# Tuning the density of states near the Fermi level of Nb2CN (P3m1) by thickness of a film with (11-20) faces

The question is at which thickness of a film with (11-20) faces the density of states near the Fermi level of Nb2CN (P3m1) reaches 0.545 states/eV per atom, within 0.001 states/eV per atom. It is answered by calculations with PBEsol in Quantum ESPRESSO. At settings other than 4.9, 6.5, 8.1 and 9.8 Å, no runs could be done.

At 8.1 Å, the first calculation yields 0.548 states/eV per atom. This value is too high. Since a single run does not indicate in which direction to proceed, a second run is made at 4.9 Å. It gives 0.360 states/eV per atom.

Since the results at 4.9 Å and 8.1 Å bracket the target, a run is made at 6.5 Å, which lies between them. It yields 0.545 states/eV per atom. Since this value satisfies the tolerance, the search terminates after three runs.